At which strain along [010] under uniaxial stress does the volume per atom of ZnCdW2O8 (P2) come to 11.55 Å³, within a tolerance of 0.01 Å³? This is established through calculations with LDA using VASP 6.6.1. Calculations can be performed only at the following settings: -3, -1.5, 0, +1.5 and +3 %.

An initial calculation at 0 % yields 11.43 Å³. It is known that stretching a crystal usually gives it more volume. As the value at this stage is too low, the search proceeds to +3 %, which gives 11.55 Å³. This agrees with the target within the tolerance, so no further calculation is required.